Tuning the mean nearest-neighbour distance of MoTeSe (single layer) by biaxial strain in its plane

Using SIESTA 5.4.2 with LDA, we searched for the biaxial strain in its plane that brought the mean nearest-neighbour distance of MoTeSe (single layer) to 2.634 Å, within a tolerance of 0.002 Å. Only the settings 0, +1.2, +2.4 and +4.8 % were available for the calculations.

We started at +1.2 % and obtained 2.606 Å.

It is known that stretching a crystal usually moves its atoms apart. As the current value was too low, +2.4 % was tried next and yielded 2.615 Å.

Drawing a straight line through the last two points gave an estimate of about +4.9 %. The nearest available setting was +4.8 %, which gave 2.634 Å.

With this value within the tolerance, the search ended.